Which of 12 crystals of space group P4/mmm has a band gap of 9.060 eV, within 0.200 eV? We calculate the band gap for one candidate at a time, with HSE06 in VASP. Before these calculations we relax all structures with PBEsol.

The mean atomic mass of every candidate is already known. The table lists it.

```
candidate  mean atomic mass (u)
ScAlSb2                   78.86
SrCaF4                    33.95
LaYSc2O6                  41.37
BaSrZr2O6                 50.34
TiPbSO2                   63.83
Sc2BiIO4                  61.22
La2GePbO6                 65.36
HgSnS2                    95.86
KLaTi2O6                  36.97
Sn2TeSe                  111.00
LiInCl2                   48.16
BaNb2PbO6                 62.63
```

For crystals of space group P4/mmm, earlier results link the two properties: when the mean atomic mass is higher, the band gap is mostly smaller. We choose candidates with this in mind.

1. LiInCl2 goes first. It gives 2.347 eV.
2. Below the target. Next comes SrCaF4, with a lower mean atomic mass of 33.95 u. It gives 9.111 eV.

This is within the tolerance of the target, and the search stops after two runs.